The task is to find the pressure at which Ge3Sn4 (C2/m) has a lattice parameter b of 4.309 Å, within 0.009 Å. I use PBE in GPAW for the calculations. For this exercise, runs are possible at 0, 2, 4, 6 and 8 GPa only.

I begin with 8 GPa, which yields 4.175 Å. With the value too low, I look at what we know: pressure usually shortens the lattice parameters. This points me to 6 GPa, and that run gives 4.213 Å.

Still not far enough, although the direction is right. The run at 4 GPa gives 4.258 Å. According to a linear estimate from the last two runs, about 1.7 GPa should hit the target. The nearest available choice is 2 GPa. It yields 4.305 Å. That is close enough to 4.309 Å, and the search ends.